At which biaxial strain in the (0001) plane does the static permittivity of La2O3 (P-3m1) reach 28.4, within 0.4? Calculations with PBEsol in VASP 6.6.1 answer this question. For this search, the permitted settings are -3, -1.5, 0, +1.5 and +3 % and no others.

With the first setting, -3 %, the value is 23.3. A value that is too low, from a first run at an extreme setting, leaves settings on one side only. Next in line was 0 %, which gave 26.2. At +1.5 %, beyond the last setting in the same direction, the result is 28.4. Since the result falls within the tolerance of the target, the search ends.